**Which pressure gives Al2GaAs2P (P3m1) the wanted mean nearest-neighbour distance**

This search sought the pressure giving Al2GaAs2P (P3m1) a mean nearest-neighbour distance of 2.3657 Å, within 0.0030 Å. All runs used PBEsol with VASP 6.6.1. Runs were possible only at 0, 1.5, 3, 4.5 and 6 GPa.

Run 1 was made at 0 GPa and gave 2.4073 Å. It is known that pressure usually brings the atoms closer together. Because the current value was too high, 1.5 GPa was chosen next. It gave 2.3925 Å.

A linear estimate from the last two runs put the target near 4.2 GPa. The run at 4.5 GPa, the closest setting available, gave 2.3662 Å. The result fell inside the tolerance, so no further runs were made. The search took three runs.